The task is to find, among 11 films that contain lithium, one whose ionisation energy equals 6.022 eV to within 0.200 eV. Candidates are calculated one after another with PBE, using CP2K. The geometries were not optimised in these calculations but taken from an earlier relaxation with PBEsol.

The following table gives the band gap for every candidate, taken from earlier calculations.

```
candidate        crystal structure                     film  band gap (eV)
Li2ScInO4(100)               I-4m2                    8.5 Å          2.629
LiAsSe2(110)                  C2/m                   10.8 Å          0.532
LiYO2(010)                  P2_1/c                   15.2 Å          3.084
LiNbO3(0001)                   R-3                    9.4 Å          4.048
LiGeBO4(100)                   I-4                   11.3 Å          3.462
LiMgN(101)                       –  12 Å, Li at the surface          1.320
LiAgCl2(10-10)                R-3m                    5.4 Å          2.598
LiAlS2(11-20)                 P3m1                    7.5 Å          2.747
Li3Mg4CuN4(101)                  –  12 Å, Cu at the surface          1.254
LiCuS2(100)                   Pnnm                   11.7 Å          0.697
Li3P(10-10)               P6_3/mmc                    3.6 Å          0.929
```

The choice of candidates is guided by a trend seen in earlier results for films that contain lithium, in which a larger band gap is mostly accompanied by a higher ionisation energy.

The search starts with LiMgN(101), which gives 3.176 eV. Too low, then. Moving to a larger band gap leads to LiGeBO4(100) (3.462 eV), for which the calculation returns 7.221 eV. The target should lie near a band gap of 2.827 eV, by a straight line through the last two results. LiAlS2(11-20) has 2.747 eV, the nearest value left. The calculation gives 6.298 eV. Linear estimation gives a band gap of about 2.533 eV for the target. Among the candidates left, LiAgCl2(10-10) lies nearest at 2.598 eV, and its result is 6.076 eV. This crystal fulfils the requirement, and no further candidates need to be examined.